Required strain along [001] under uniaxial stress for a target minimum direct gap in Sr3HfTi2O9 (P4/mmm)

Task: find the strain along [001] under uniaxial stress at which the minimum direct gap of Sr3HfTi2O9 (P4/mmm) reaches 2.570 eV, within 0.005 eV. Calculations use r2SCAN+rVV10 in VASP. Before these calculations, the structures were relaxed with r2SCAN. Runs are possible at -2.4, -1.2, 0, +1.2 and +2.4 % only.

First run, at +1.2 %: 2.498 eV. Below target. We try +2.4 % to learn which way to move. It gives 2.469 eV. Wrong way. Switching to 0 % gives 2.526 eV. The last two points, joined by a straight line, hit the target near −1.9 %. Next run: −2.4 %. Result: 2.573 eV. The target was 2.570 eV. This result is within the tolerance, so the search stops.